At which share of Ru replaced by Ir does the formation energy of RuSe2 (Pa-3) reach −0.4643 eV/atom, within 0.0100 eV/atom? We answer this with LDA calculations in SIESTA 5.4.2. Runs can be performed at 0, 25, 50, 75 and 100 %, but not at any intermediate setting.

Starting at 50 %, we obtain −0.3389 eV/atom.
This is too high, and one run does not show which way to go, so we try 25 %, which gives −0.4130 eV/atom.
The last two runs suggest, on a straight line, a setting of about 8 %. We use 0 % and get −0.4653 eV/atom.
This lies within the tolerance, which completes the search.